Which of 13 crystals that contain selenium has a volume per atom of 36.9 Å³, within 0.4 Å³? To answer this, we run MS2 calculations in GPAW 26.7.0, one candidate at a time.

Before the search, we collect the known mean atomic mass of every candidate in a table.

```
candidate	structure	mean atomic mass (u)
MgZnSe2	P3m1	61.9
CdSe	zinc blende	95.7
CaSnSe2	P4/mmm	79.2
MgSe	wurtzite	51.6
CsAuSe	Cmcm	136.3
MgZnSe2	P4/mmm	61.9
MgCdSeS	R3m	61.9
Zn2TeSe	R3m	84.3
Na2Se	antifluorite	41.7
Cd2TeSe	P3m1	107.8
MgBeSe2	P3m1	47.8
MgCd2SeS2	P3m1	65.4
AlGaAg2Se4	I-4	78.5
```

Earlier results show a trend for crystals that contain selenium. When their mean atomic mass is higher, their volume per atom is mostly larger as well, so I let this guide the choice.

The search opens with MgCd2SeS2, which gives 25.5 Å³.

Because the result is too low, we move to a higher mean atomic mass and choose CsAuSe (136.3 u). Its result is 36.7 Å³.

This matches 36.9 Å³ within the tolerance, so the search ends here after two runs.